Which of 9 crystals with the zinc-blende structure has a minimum direct gap of 2.59 eV, within 0.20 eV? The minimum direct gap is calculated with r2SCAN in Quantum ESPRESSO, one candidate at a time. The crystal structures had been relaxed beforehand with a different method, PBE.

The mean atomic mass is already known for each candidate and is listed below.

| candidate | mean atomic mass (u) |
|---|---|
| ZnO | 40.69 |
| KCl | 37.27 |
| HfC | 95.25 |
| CdS | 72.23 |
| RuSi | 64.58 |
| SiC | 20.05 |
| CuCl | 49.50 |
| ZnS | 48.72 |
| ScN | 29.48 |

Earlier results for crystals with the zinc-blende structure show that those with a higher mean atomic mass mostly have a smaller minimum direct gap. This guides the choice of candidates. The search begins with SiC. Its minimum direct gap is calculated as 5.06 eV. The result exceeds the target, so the search turns to a higher mean atomic mass. With CuCl, whose mean atomic mass is 49.50 u, the value is 0.98 eV. A straight line through the last two results puts the target at a mean atomic mass of about 37.88 u. Of the candidates left, KCl comes nearest (37.27 u), and it gives 5.28 eV. Drawing a straight line through the two latest results gives a mean atomic mass of about 44.92 u. ZnS, with 48.72 u, is closest among those left and yields 2.52 eV. This matches the target of 2.59 eV within the tolerance, so the search is complete.